# Finding the biaxial strain in the (0001) plane that gives a target phonon-limited electron mobility at 300 K normal to the strained plane for ZnO (wurtzite)

The aim is the biaxial strain in the (0001) plane at which ZnO (wurtzite) has a phonon-limited electron mobility at 300 K normal to the strained plane of 175 cm²/(V s) (tolerance 4 cm²/(V s)). Runs were done with PBEsol in Quantum ESPRESSO 7.5. For the mobility, the bands were fitted to HSE06 in VASP, and the electron–phonon couplings come from a GGA in Quantum ESPRESSO. There are no runs outside 0, +1.5, +3 and +4.5 %, so intermediate settings cannot be checked.

The initial calculation at 0 % gives 265 cm²/(V s). Result of the first run is too high, and it was taken at the outermost setting. The search therefore continues on the only side left, with +1.5 %, giving 242 cm²/(V s). The change was in the right direction but too small. A run at +3 % gives 210 cm²/(V s). The last two runs, joined by a straight line, reach the target at roughly +4.6 %. At +4.5 %, the nearest possible setting, the result is 177 cm²/(V s). This meets the target within the tolerance. Total: four runs.